### Screening crystals that contain gallium by volume per atom

We search 12 crystals that contain gallium for one with a volume per atom of 23.0 Å³, within 0.4 Å³, and calculate the volume per atom with PBEsol in VASP for one candidate at a time. For every candidate, the mean atomic mass is known in advance. The table lists it.

```
candidate       structure  mean atomic mass (u)
Hf5Ga3           P6_3/mcm                 137.7
MgGa2SiAs4          I-42m                  61.4
GaCuS2               Amm2                  49.3
GaInTe2            Pmn2_1                 109.9
Cs4NaLiGa2Cl12        R3m                  56.3
Al2Ga2As3N             Pm                  54.0
Ga8SbAs6P            Pmm2                  72.5
CeGa2Ag2           I4/mmm                  99.1
GaInAsN              Pmm2                  68.4
Al4GaSb3P2           Imm2                  60.5
YGa2N3               C2/c                  45.1
Al3GaAs2N2          P-4m2                  41.1
```

The search relies on earlier results for crystals that contain gallium, in which a higher mean atomic mass mostly comes with a larger volume per atom.

1. Our first calculation, for Al2Ga2As3N, yields a volume per atom of 19.4 Å³.
2. We are below the target and move to a higher mean atomic mass: Ga8SbAs6P, at 72.5 u, yields 23.0 Å³.

This crystal meets the criterion, and the search closes.